# Searching crystals that contain zinc for a given band gap

Which of these 13 crystals that contain zinc reaches a band gap of 1.2 eV, to within 0.1 eV? Candidates were calculated one by one, optB88-vdW in VASP. The structures had been relaxed with r2SCAN beforehand. For guidance, the known mean atomic mass of every candidate is listed below.

| candidate | mean atomic mass (u) |
|---|---|
| ZnS (R3m) | 48.72 |
| ZnPb3Se4 (Pm-3m) | 125.36 |
| Zn3AsP (Cmme) | 60.41 |
| Y4Zn2CuIr (R-3m) | 92.77 |
| Zn3As2 (Pn-3m) | 69.20 |
| MgZn4S3O2 (Imm2) | 41.40 |
| ZnPbSe2 (P4/mmm) | 107.63 |
| MgZn3O4 (Cmmm) | 35.56 |
| Zn2Sn2Sb3P (C2) | 95.55 |
| MgZn2Te3 (Cmc2_1) | 89.64 |
| Zn3PbSe4 (Pm-3m) | 89.90 |
| Zn2Sn2SbP3 (C2) | 72.86 |
| Zn2CdTe2Se (Cm) | 96.22 |

Among crystals that contain zinc, a higher mean atomic mass has mostly gone with a smaller band gap in earlier results, so the search uses that.

Starting with Y4Zn2CuIr, the band gap comes out as 0.0 eV. Since the value is too low, a lower mean atomic mass is needed. ZnS, with 48.72 u, gives 2.1 eV. A straight line through the last two results puts the target at a mean atomic mass of about 67.60 u. The closest remaining candidate is Zn3As2 (69.20 u), which gives 0.0 eV. Fitting a line through the last two results gives a mean atomic mass of roughly 57.50 u. Of the remaining crystals, Zn3AsP comes closest with 60.41 u, and gives 0.0 eV. Result after four runs: no hit. Based on the values so far and the search rule, the crystal being sought should have a mean atomic mass between 48.72 u and 60.41 u, but none of the untried candidates falls in that range. Closest was ZnS at 2.1 eV.